## The volume per atom of Si3Ge (Cmcm) as a function of strain along [001] under uniaxial stress

To pin down the strain along [001] under uniaxial stress at which Si3Ge (Cmcm) had a volume per atom of 21.35 Å³, within 0.03 Å³, a series of r2SCAN runs was made in GPAW. Only a fixed set of settings was available for the simulations: 0, +1.5, +3 and +4.5 %.

A first calculation at 0 % yielded 20.82 Å³. The value so far was too low. Since stretching a crystal usually gives it more volume, the next run used +3 %, which gave 21.19 Å³.

A straight line through the last two runs reached the target at about +4.3 %. The nearest available setting was +4.5 %, which gave 21.37 Å³. That settled it. The result lay within the tolerance, and three runs had been enough.

The following table gathers the runs described so far, from first to last.

| strain (%) | volume per atom (Å³) |
|---|---|
| 0 | 20.82 |
| 3 | 21.19 |
| 4.5 | 21.37 |